This search determines the pressure that brings the mean nearest-neighbour distance of AlIn3As3P (Pm) to 2.5199 Å, within 0.0040 Å. Calculations use PBE and are performed in VASP. Runs are available only at the following settings: 0, 1.5, 3, 4.5 and 6 GPa.

The first run is made at 0 GPa and gives 2.5383 Å. Because pressure usually brings the atoms closer together, and the value obtained so far is too high, the search moves to 3 GPa. This run gives 2.4981 Å. Assuming a linear dependence between the last two runs gives 1.4 GPa. The closest setting available, 1.5 GPa, yields 2.5172 Å. At 1.5 GPa, with 2.5172 Å, the condition is fulfilled, and the search ends after three runs.